This search aims to find which of 10 crystals of space group P6_3mc reaches a minimum direct gap of 1.17 eV, to within 0.10 eV. The calculations use PBE in VASP, one crystal after another. The table below lists the mean atomic mass of each candidate, which is already known.

| candidate | mean atomic mass (u) |
|---|---|
| GeSnO4 | 42.56 |
| Zn2SnO3 | 49.58 |
| Mg2SiO4 | 20.10 |
| SiSn6O8 | 57.89 |
| GaAl3N4 | 25.84 |
| PbS | 119.63 |
| TiGeO4 | 30.75 |
| ZnCdSe2 | 83.93 |
| ZnSe | 72.18 |
| LiZnSb | 64.69 |

In earlier calculations on crystals of space group P6_3mc, a higher mean atomic mass has mostly been accompanied by a smaller minimum direct gap, which gives the search a sensible direction.

First in line is Mg2SiO4, with a calculated minimum direct gap of 2.78 eV.

Since the value is above the target, the search moves to a crystal with a higher mean atomic mass, namely SiSn6O8 (57.89 u), which gives 1.88 eV.

A straight line through the last two results puts the target at a mean atomic mass of about 87.70 u. Of the crystals left, ZnCdSe2 comes closest with 83.93 u, and it gives 0.61 eV.

Drawing a straight line through the two latest results suggests a mean atomic mass of roughly 72.45 u. The nearest remaining candidate is ZnSe, at 72.18 u, which yields 1.15 eV.

This is within the tolerance of the target value, so this crystal is the answer.